The biaxial strain in its plane at which Mo2SeS3 (single layer) attains a chosen mean nearest-neighbour distance

The aim here is to find the biaxial strain in its plane at which Mo2SeS3 (single layer) has a mean nearest-neighbour distance of 2.4457 Å to within 0.0007 Å. We address this with PBE in GPAW. Runs are available at 0, +0.5, +1 and +2 % and at no other settings.

At 0 %, the starting point, the result is 2.4314 Å. The value so far is too low. Since stretching a crystal usually moves its atoms apart, the next run moved to +0.5 %, which gave 2.4349 Å.

The linear estimate based on the last two runs is about +2.04 %. Running at +2 %, the nearest setting on offer, gives 2.4458 Å. This is within the tolerance of the target value, so the search ends here after three runs.

The table below lists all of the runs described above, in the order in which they were carried out.

```
strain (%)  mean nearest-neighbour distance (Å)
0                                        2.4314
0.5                                      2.4349
2                                        2.4458
```